To find the share of Li replaced by Na giving LiF (rock salt) a volume per atom of 12.3 Å³ (tolerance 0.2 Å³), a series of PBEsol calculations was carried out in the unnamed code. Results can only be obtained for 0, 25, 75 and 100 %.

Starting at 25 %, the result is 9.4 Å³. This lies below the target. To establish the direction, a second run is carried out at 75 %, which gives 11.5 Å³.

The last two runs, joined by a straight line, reach the target at approximately 94 %. The next run is therefore at 100 %, which gives 12.4 Å³. This meets the target within the tolerance, so the search is complete after three runs.